This page records a search for the share of Cd replaced by Zn at which the mean nearest-neighbour distance of MgCdTe2 (R3m) comes to 2.684 Å, with a tolerance of 0.006 Å. All runs use PBE+D4 in CP2K. We can run calculations at 0, 25, 75 and 100 % and at no other settings.

The search begins with a run at 0 %, giving 2.803 Å. The first run used the setting at one end of the range, and its value came out too high. That leaves only the settings on one side, so 75 % is tried next. It gives 2.703 Å. A straight line through the last two runs reaches the target at about 89 %. The nearest available setting is 100 %, which gives 2.684 Å. That is within the tolerance, and the search is complete.

Here is the full list of runs from this section, in the order they were run.

```
share replaced (%)	mean nearest-neighbour distance (Å)
0	2.803
75	2.703
100	2.684
```